# Band gap across a set of crystals that contain oxygen

Using HSEsol in the unnamed plane-wave code, the band gap of 9 crystals that contain oxygen is calculated one candidate at a time until one lies within 0.1 eV of 0.4 eV. The crystal structures were relaxed beforehand with r2SCAN+rVV10.

For all candidates, the mean atomic mass is known in advance:

```
candidate   structure  mean atomic mass (u)
MgGe5O6          Pmm2                    40
MgGe3Sn2O6       Pmm2                    48
HfTi2GeO8        Pmm2                    40
MgSn5O6          Pmm2                    59
MgGe4SnO6        Pmm2                    44
CrH2O2         Cmc2_1                    17
CrClO            Pmmn                    34
MgGeSn4O6        Pmm2                    56
MoO3           P2_1/m                    36
```

For crystals that contain oxygen, earlier results indicate that the band gap is mostly smaller where the mean atomic mass is higher. The choice of candidates follows this.

Starting with MgGe3Sn2O6, the result is 1.3 eV.

The value is too high, so we turn to MgGeSn4O6, whose mean atomic mass is higher at 56 u. Its result is 0.6 eV.

A straight line through the last two results puts the target at a mean atomic mass of about 58 u. Of the remaining candidates, MgSn5O6 comes nearest (59 u) and gives 0.4 eV.

With a result inside the tolerance, this is the crystal sought, found after three runs.